Which of 12 crystals of four elements has a longitudinal speed of sound of 6.12 km/s, within 0.20 km/s? The longitudinal speed of sound is calculated for one candidate at a time with r2SCAN in the unnamed code. Earlier calculations give the following mean nearest-neighbour distances for the candidates.

| candidate | mean nearest-neighbour distance (Å) |
|---|---|
| BaNbSbO6 (P312) | 2.0734 |
| HfNbCN (P4/mmm) | 2.2460 |
| K2TaSbO6 (Fm-3m) | 2.1511 |
| Ti2NbCN2 (P3m1) | 2.1342 |
| Al3CuP2Se2 (P-4m2) | 2.3836 |
| AlGa2In3P6 (P31m) | 2.4143 |
| ZrTiPb2O6 (Cm) | 2.0143 |
| ZnCd3Te2S2 (Cmm2) | 2.5279 |
| AlCuIrRu (P4mm) | 2.5285 |
| Y3Au3Se4S2 (R3) | 2.6219 |
| NaLuRhSb (F-43m) | 2.9065 |
| LuNbGe2O8 (I-4m2) | 1.8096 |

Candidates are selected according to a trend among crystals of four elements: earlier results show that a larger mean nearest-neighbour distance mostly goes with a lower longitudinal speed of sound. The first candidate, K2TaSbO6, gives a longitudinal speed of sound of 7.64 km/s. The value is too high. AlGa2In3P6 is calculated next, because its mean nearest-neighbour distance of 2.4143 Å is larger. The result is 5.60 km/s. From the last two results, a linear estimate gives a mean nearest-neighbour distance of about 2.3472 Å. The closest candidate left is Al3CuP2Se2 (2.3836 Å), which gives 6.10 km/s. This crystal meets the criterion, and the search concludes after three runs.